Here are 14 crystals of two elements. We want one whose Young's modulus comes to 146 GPa, within 9 GPa. Candidates are calculated one after another with MACE-MPA-0 in MACE 0.3.16.

The volume per atom of every candidate is known from previous calculations. Here they are.

| candidate | volume per atom (Å³) |
|---|---|
| TaO2 (Pa-3) | 11.01 |
| Nb3In (Pm-3n) | 18.91 |
| PtP2 (Pa-3) | 15.95 |
| ZnFe5 (Cmmm) | 12.14 |
| Nb2Mo3 (C2/m) | 16.58 |
| YAl3 (Cu3Au type) | 19.41 |
| Ir3O8 (Cmmm) | 11.43 |
| AlB2 (P6/mmm) | 8.40 |
| BaPb5 (P6/mmm) | 33.88 |
| W2N (P-31m) | 12.54 |
| PtSn2 (fluorite) | 23.52 |
| Si2Ge (I-4m2) | 21.27 |
| MoPb2 (P6_222) | 22.56 |
| Ge3As4 (P31c) | 25.31 |

For crystals of two elements, the volume per atom and the Young's modulus tend to move in opposite directions. Earlier results show that a larger volume per atom mostly means a lower Young's modulus. The search follows that hint.

1. Starting with MoPb2, we get 81 GPa.
2. That is too low, so the next candidate should have a smaller volume per atom. The choice is Nb2Mo3, whose volume per atom is 16.58 Å³. It gives 228 GPa.
3. A linear estimate from the last two results points to a volume per atom near 19.92 Å³. The closest remaining candidate is YAl3, with 19.41 Å³. Its result is 142 GPa.

This crystal matches 146 GPa closely enough. The search is over.